## Selecting from films that contain iodine by ionisation energy

Target ionisation energy 5.37 eV, tolerance 0.06 eV, among 10 films that contain iodine. Calculations one candidate at a time, PBEsol in VASP.

Candidates and their band gap from prior calculations:

```
candidate      crystal structure                     film  band gap (eV)
Zn2PI(11-20)                P3m1                    4.0 Å            2.8
CuAgI2(11-20)               P3m1                    6.5 Å            1.9
NaInI2(010)                    –  12 Å, Na at the surface            1.4
KNaI2(11-20)                R-3m                    9.4 Å            3.4
In2IBr(010)                 Amm2                    4.6 Å            1.8
Au4IN(100)                 I-4m2                    7.2 Å            0.6
Li2HIO(001)                 Pnma                    9.7 Å            3.8
CsPbI3(010)                 Pnma                    4.8 Å            3.1
Sn2IF3(110)                 Cmcm                    8.1 Å            2.7
Rb2IBr(110)               P4/mmm                   10.6 Å            4.0
```

Among films that contain iodine, those with a larger band gap have mostly had a higher ionisation energy in earlier results. The choice follows this trend. For CsPbI3(010), calculated first, the result is 6.01 eV. The result is too high. The next candidate is CuAgI2(11-20), with a smaller band gap of 1.9 eV. It gives 5.36 eV. This crystal is the one sought. Search complete.